### Determination of the biaxial strain in the (001) plane that yields a prescribed strain normal to the plane in KCr2FeO8 (C2/m)

The aim is a strain normal to the plane of 1.647 % for KCr2FeO8 (C2/m), with a tolerance of 0.200 %. The required biaxial strain in the (001) plane is located by a series of PBE calculations in VASP. The settings considered here are restricted to -2, -1, +1 and +2 %.

A first calculation at +1 % gives -0.867 %. It is known that a crystal that is stretched in a plane usually gets thinner across it. With the current value too low, the calculation was therefore repeated at -2 %, which yielded 1.741 %.

The result is therefore sufficiently close to the target of 1.647 %, and no further runs were needed. An exact value of 1.647 % would correspond, by interpolation between the runs, to roughly -1.89 %.